Among 12 sheets that contain indium, one with an ionisation energy of 4.96 eV, within 0.04 eV, was sought. Candidates were calculated one after another with PBE+D3(BJ) in GPAW. Each candidate's mean nearest-neighbour distance, as obtained in earlier calculations, is given in the following table.

```json
[
  {"candidate": "InTeI", "form": "single layer", "mean nearest-neighbour distance (Å)": 2.77},
  {"candidate": "GaInSeS", "form": "turned 180°, Se over Ga", "mean nearest-neighbour distance (Å)": 2.51},
  {"candidate": "InSbTe2Se", "form": "2 layers", "mean nearest-neighbour distance (Å)": 2.92},
  {"candidate": "In4Te2SeS", "form": "2 layers", "mean nearest-neighbour distance (Å)": 2.70},
  {"candidate": "GaInTeSe", "form": "single layer", "mean nearest-neighbour distance (Å)": 2.63},
  {"candidate": "In3Se2S", "form": "single layer", "mean nearest-neighbour distance (Å)": 2.59},
  {"candidate": "In2S3", "form": "parallel, S over S", "mean nearest-neighbour distance (Å)": 2.58},
  {"candidate": "GaInSe2", "form": "4 layers", "mean nearest-neighbour distance (Å)": 2.57},
  {"candidate": "InS", "form": "parallel, S over S", "mean nearest-neighbour distance (Å)": 2.53},
  {"candidate": "InTe", "form": "turned 180°, Te over a hollow", "mean nearest-neighbour distance (Å)": 2.82},
  {"candidate": "InBiTeSe2", "form": "single layer", "mean nearest-neighbour distance (Å)": 2.87},
  {"candidate": "In4Se3S", "form": "2 layers", "mean nearest-neighbour distance (Å)": 2.61}
]
```

Among sheets that contain indium, a larger mean nearest-neighbour distance had mostly gone with a lower ionisation energy in earlier results. The search used this as a guide, within sheets that contain indium only.

1. The first calculation, for In4Se3S, returned 5.80 eV.
2. Too high. A larger mean nearest-neighbour distance was sought, and InTe, at 2.82 Å, gave 4.97 eV.

This crystal met the target, so the search stopped here.